The aim is to find the strain along [001] under uniaxial stress that gives InPtSn (half-Heusler) a volume per atom of 21.96 Å³, within 0.01 Å³. This is worked out with a series of calculations using PBEsol in VASP. Only 0, +1.2, +2.4 and +3.6 % are available as settings for the runs.

The search opens at +2.4 %, with a result of 22.03 Å³. The value so far is too high. Since stretching a crystal usually gives it more volume, the next setting to try is 0 %, which gives 21.88 Å³. On a straight line through the last two points, the target sits at about +1.3 %. The closest setting available is +1.2 %, with a result of 21.96 Å³. This meets the target of 21.96 Å³ within the tolerance, so no further runs are needed. In all, the search took three runs.